For Sn2TeSe (Amm2), the biaxial strain in the (001) plane is sought at which the density comes to 6.01 g/cm³ (within 0.03 g/cm³). The runs use rev-vdW-DF2 in Quantum ESPRESSO. The accessible settings are limited to -3, -1.5, 0, +1.5 and +3 %.

First run: 0 %, giving 6.25 g/cm³. +3 % is chosen next, because the value is too high and stretching a crystal usually lowers its density. It gives 5.92 g/cm³. A linear estimate from the last two runs gives about +2.2 %. The next run uses the nearest setting, +1.5 %, and gives 6.07 g/cm³. The search ends without a match. Between +1.5 % and +3 % the result passes through 6.01 g/cm³, but neither run falls within the tolerance. +1.5 % comes closest with 6.07 g/cm³, and a straight line between the two results suggests about +2.1 %.